Matching the transverse strain of InAs (zinc blende) to a target through the strain along [111] under uniaxial stress

Using VASP and PBEsol, we sought the strain along [111] under uniaxial stress at which the transverse strain of InAs (zinc blende) comes to -0.331 %, with a tolerance of 0.040 %. We can run at -1.5, -0.75, +0.75 and +1.5 % and at no other setting.

At -0.75 %, the starting value is 0.198 %. +0.75 % is run next, because the value is too high and a crystal that is stretched in one direction usually shrinks across it. It gives -0.182 %. A linear estimate from the last two runs puts the target at about +1.34 %, so we run the closest setting, +1.5 %, and get -0.351 %. The result is within tolerance, which ends the search after three runs.